## Screening crystals that contain copper by band gap

This search goes through 11 crystals that contain copper one at a time, calculating the band gap with PBE0 in VASP, until one reaches 3.97 eV within 0.10 eV.

Earlier calculations give the mean nearest-neighbour distance of each candidate:

| candidate | mean nearest-neighbour distance (Å) |
|---|---|
| Cu2HgGeTe4 (I-42m) | 2.620 |
| Mg2InCuS4 (I-42m) | 2.398 |
| AlCuTe2 (I-42d) | 2.613 |
| AlCd2CuTe4 (I-42m) | 2.685 |
| Mg2AlCuS4 (I-42m) | 2.320 |
| Cu2HgSnTe4 (I-42m) | 2.653 |
| Al2CuAgTe4 (I-4) | 2.645 |
| GaInCu2Se4 (I-4) | 2.455 |
| CdCuAgSiSe4 (I-4) | 2.402 |
| GaCuSe2 (I-42d) | 2.428 |
| Ga2CuAgSe4 (I-4) | 2.451 |

Earlier results for crystals that contain copper suggest that the band gap is mostly smaller where the mean nearest-neighbour distance is larger, and the search uses this as a guide.

1. First up is GaCuSe2: its band gap comes out at 2.01 eV.
2. Below the target, hence a smaller mean nearest-neighbour distance: Mg2AlCuS4, with 2.320 Å, gives 4.19 eV.
3. That is too high, so next is a crystal with a larger mean nearest-neighbour distance: Mg2InCuS4, at 2.398 Å. It gives 3.16 eV.

No crystal was found. On the evidence gathered and the rule steering the search, the mean nearest-neighbour distance ought to lie between 2.320 Å and 2.398 Å, and no untried candidate has a mean nearest-neighbour distance in that range. The best result was Mg2AlCuS4's, at 4.19 eV.